# Screening crystals that contain nitrogen for a chosen shear modulus

Among 12 crystals that contain nitrogen, we look for a shear modulus of 71.43 GPa within 6.00 GPa. Candidates are run one after another, with PET-OMat-S in UPET. Earlier calculations provide the following values of formation energy for the candidates.

| candidate | formation energy (eV/atom) |
|---|---|
| V3In2N (P4_132) | -0.128 |
| NbN (I4_1md) | -1.090 |
| Ta5VC3N3 (Imm2) | -0.695 |
| YGaIn2N4 (Cm) | -0.429 |
| GaN (wurtzite) | -0.519 |
| Al4Ga4SbN7 (Cm) | -0.609 |
| HfTi4N5 (I4/m) | -1.778 |
| AlGa5As2N4 (Cm) | -0.331 |
| Ta3Nb2VN6 (Pm) | -1.166 |
| HfTa2N3 (P-3m1) | -1.206 |
| Zr2NbCN2 (Immm) | -1.322 |
| Sc6InN7 (R-3m) | -1.640 |

Earlier results show a trend for crystals that contain nitrogen. A higher formation energy usually comes with a lower shear modulus. We choose candidates with this in mind.

For HfTa2N3, the first candidate, the shear modulus is 79.61 GPa. The value is above the target. We move to a higher formation energy and try Ta3Nb2VN6 (-1.166 eV/atom), which gives 216.67 GPa. For Ta3Nb2VN6, the value moved away from the target. The formation energy does not explain everything, so we keep searching. Since the result is too high, the next candidate has a higher formation energy: V3In2N, at -0.128 eV/atom, giving 65.61 GPa. That is the crystal we were after. The search ends.